**A screen of magnesium vacancies in crystals that contain oxygen for a desired defect formation energy**

Calculations with r2SCAN in the unnamed code are used to search 9 magnesium vacancies in crystals that contain oxygen for one whose defect formation energy comes to 8.234 eV, allowing a deviation of 0.080 eV, with one candidate calculated at a time. Earlier calculations have already provided the outward shift of the neighbours for every candidate, and these values are collected below.

| candidate | crystal structure | defect | mean outward shift of neighbours (Å) |
|---|---|---|---|
| MgZnO2 | P3m1 | Mg vacancy (site 1 of 3), cell of 47 atoms | 0.135 |
| Mg6NiO8 | Fm-3m | Mg vacancy, cell of 29 atoms | 0.081 |
| Sr2MgWO6 | I4/m | Mg vacancy, cell of 39 atoms | 0.063 |
| MgCdSiSnO6 | R3 | Mg vacancy, cell of 69 atoms | 0.119 |
| Mg2ZnHgO4 | Amm2 | Mg vacancy, cell of 31 atoms | 0.242 |
| Mg2ZnCdO4 | Cm | Mg vacancy (site 2 of 2), cell of 31 atoms | 0.412 |
| Sr2MgReO6 | Fm-3m | Mg vacancy, cell of 39 atoms | 0.076 |
| Mg2BiSb3O12 | Cmm2 | Mg vacancy (site 1 of 2), cell of 35 atoms | 0.054 |
| MgSiO3 | R3c | Mg vacancy, cell of 39 atoms | 0.090 |

Among magnesium vacancies in crystals that contain oxygen, a larger outward shift of the neighbours has mostly gone together with a lower defect formation energy in earlier results, which provides a guide for the search.

The search begins with the Mg vacancy in Mg6NiO8, whose defect formation energy comes out as 9.219 eV. Because the value exceeds the target, the Mg vacancy in MgZnO2 is tried next, since its outward shift of the neighbours of 0.135 Å is larger. It returns 8.271 eV. This is accordingly the crystal that the search set out to find.